# ZrHfIn2Si2 (P-3m1): pressure required for a target lattice parameter a

The question is at which pressure the lattice parameter a of ZrHfIn2Si2 (P-3m1) reaches 4.60 Å, within 0.01 Å. Calculations with PET-OMAD-S in UPET answer it. Calculations are available only at 0, 2, 4, 6 and 8 GPa.

The initial run at 0 GPa yields 4.71 Å. The result is too high, and because pressure usually shortens the lattice parameters, the search moves to 2 GPa, where the value is 4.68 Å. Drawn through the last two runs, a straight line meets the target at about 7.3 GPa. The next run is at 8 GPa, the nearest setting, and gives 4.60 Å. This lies within the tolerance, and the search ends after three runs.